## Screening tantalum-doped crystals by substitution energy

Question: which of 10 tantalum-doped crystals reaches a substitution energy of 0.90 eV, within 0.07 eV? I answer it one calculation at a time, with SevenNet-0 in SevenNet 0.13.0. Known changes in volume per atom of the candidates, from earlier calculations:

| candidate | crystal structure | defect | change in volume (%) |
|---|---|---|---|
| VCoNiSi3 | R3m | Ta-doped, cell of 24 atoms | 1.113 |
| HfAl2 | P6_3/mmc | Ta-doped, cell of 36 atoms | −0.796 |
| ZrWMo2Si4 | Pmm2 | Ta-doped, cell of 32 atoms | 0.472 |
| Ir3W | P6_3/mmc | Ta-doped, cell of 24 atoms | 0.581 |
| TiSiO4 | C2 | Ta-doped, cell of 36 atoms | −1.688 |
| ScNi2 | cubic Laves | Ta-doped, cell of 24 atoms | −0.846 |
| W3MoSi8 | Cmmm | Ta-doped, cell of 36 atoms | 0.635 |
| Hf4WC5 | R-3m | Ta-doped, cell of 30 atoms | −0.519 |
| Nb3Si | Pm-3n | Ta-doped, cell of 32 atoms | −0.034 |
| NbWC | P3m1 | Ta-doped, cell of 27 atoms | 0.556 |

For tantalum-doped crystals, I know from earlier results that the substitution energy is mostly lower when the change in volume per atom is larger. I pick candidates accordingly.

The first calculation, for Ta-doped TiSiO4, gives 1.15 eV.

Too high. Moving to a larger change in volume per atom, the next choice is Ta-doped ScNi2 (−0.846 %), which yields 0.88 eV.

This is the crystal I was looking for.